To find which of 13 crystals of space group P4/mmm had a band gap of 4.87 eV (tolerance 0.20 eV), I calculated the band gap candidate by candidate using GPAW with HSE06@PBE. I used structures that had been relaxed beforehand with r2SCAN. The mean atomic mass of each candidate was already known and is listed below.

| candidate | mean atomic mass (u) |
|---|---|
| La2MgSiO6 | 43 |
| Ba2LuTaO6 | 73 |
| KYHf2O6 | 58 |
| KNaCl2 | 33 |
| BiCl2F | 75 |
| Ba2ZrHfO6 | 64 |
| Cd2AgCCl | 76 |
| BaCaF4 | 42 |
| CsPbBr2Cl | 107 |
| CsBr2F | 78 |
| Sr2MgTeO6 | 42 |
| Ba2Sn3PbO9 | 65 |
| RbHf2GaO6 | 61 |

For crystals of space group P4/mmm, a higher mean atomic mass had mostly gone with a smaller band gap in earlier results. I chose candidates with that in mind.

I started with Ba2LuTaO6, which gave 2.82 eV. The result fell short, so the next pick was KYHf2O6, which has a lower mean atomic mass (58 u). That gave 4.92 eV. That matched the target of 4.87 eV within the tolerance, which made this crystal the answer.